The strain along [001] under uniaxial stress at which the uniaxial stress of HfTi2 (C2/m) equals -1.23 GPa, to within 0.30 GPa, is found by calculations in the unnamed code with PBE. The calculations are restricted to the settings -2.4, -1.2, +1.2 and +2.4 %.

Starting at -2.4 % gives -2.75 GPa. With the value too low, the next setting is chosen on the side indicated by physics: more stretching needs more tensile stress. This gives +1.2 %, with the result 1.37 GPa. A straight line through the last two runs reaches the target at about -1.1 %. The nearest available setting is -1.2 %, which gives -1.38 GPa. This meets the target -1.23 GPa within the tolerance. The search ends, having taken three runs.